The goal is a formation energy of −1.822 eV/atom, with a tolerance of 0.080 eV/atom. We go through 14 crystals that contain yttrium one at a time and calculate the formation energy with PBEsol in the unnamed code.

Earlier calculations give the mean nearest-neighbour distance of each candidate, as listed below.

```
candidate            mean nearest-neighbour distance (Å)
Y2Sc3N5 (Immm)                                     2.272
Y2MnCoPb2 (P-4m2)                                  2.818
YCdPd (P-62m)                                      2.840
Y2Bi3SbBr2O8 (I4mm)                                2.354
Y3Sc4N7 (R3m)                                      2.307
YSc4InN6 (Pm)                                      2.233
HoY3N4 (Pm-3m)                                     2.421
YBiO4 (C2/c)                                       2.099
YIn3O6 (R3)                                        2.142
Y3Pt4 (R-3)                                        2.823
NaYCu5Ir5 (Cmm2)                                   2.527
Na3Y2ScO6 (C2/m)                                   2.240
Y5AuTe4 (I4/m)                                     2.942
YIr5 (P6/mmm)                                      2.684
```

The choice follows a trend in earlier results for crystals that contain yttrium: where the mean nearest-neighbour distance is larger, the formation energy is mostly higher as well. The search begins with Y2Sc3N5. Its formation energy comes out at −1.924 eV/atom. The result lies below the target. We move to a larger mean nearest-neighbour distance and take Y3Sc4N7 (2.307 Å), which yields −1.920 eV/atom. To bring the result up toward the target, we choose a larger mean nearest-neighbour distance: Y2Bi3SbBr2O8 with 2.354 Å, giving −2.088 eV/atom. Contrary to the rule of thumb, Y2Bi3SbBr2O8 lands further from the target, which shows that the mean nearest-neighbour distance is not the only factor. We continue. Since the value is too low, the next choice is NaYCu5Ir5, with a larger mean nearest-neighbour distance of 2.527 Å. The calculation returns 0.023 eV/atom. A straight line through the last two results puts the target at a mean nearest-neighbour distance of about 2.376 Å. Of the remaining candidates, HoY3N4 comes nearest (2.421 Å) and gives −1.813 eV/atom. That identifies the crystal in question, which ends the search after five runs.